Search for a target ionisation energy among films that contain gallium

Among 10 films that contain gallium, the one with an ionisation energy of 7.6 eV, within 0.1 eV, is sought. Candidates are calculated one after another with LDA, using GPAW 26.7.0. These calculations used structures relaxed in advance with PBE.

Earlier calculations give the following values of band gap for the candidates.

| candidate | crystal structure | film | band gap (eV) |
|---|---|---|---|
| Ga3BiAs2(100) | I-4m2 | 8.5 Å | 0.19 |
| NbGaO4(100) | Cmmm | 13.1 Å | 1.10 |
| AlGa2As2P(010) | Imm2 | 6.0 Å | 0.43 |
| GaCuS2(110) | I-42d | 5.7 Å | 1.08 |
| AlGaAsN(11-20) | P3m1 | 7.1 Å | 0.85 |
| GaAs(110) | – | 10 Å, As at the surface | 0.79 |
| AlGaO3(10-11) | R-3 | 8.1 Å | 2.55 |
| GaCuSe2(110) | I-42d | 8.0 Å | 0.94 |
| Al4GaAsP4(010) | Cm | 5.9 Å | 0.38 |
| GaSb(10-10) | wurtzite | 15.2 Å | 0.31 |

In selecting candidates, use was made of the observation that films that contain gallium with a larger band gap mostly have a higher ionisation energy, according to earlier results. The first calculation, for GaSb(10-10), yields an ionisation energy of 4.7 eV. This result is too low, so a crystal with a larger band gap is taken next: AlGaO3(10-11), with 2.55 eV. It gives 7.6 eV. Its value lies within the tolerance, and it is thus the crystal sought.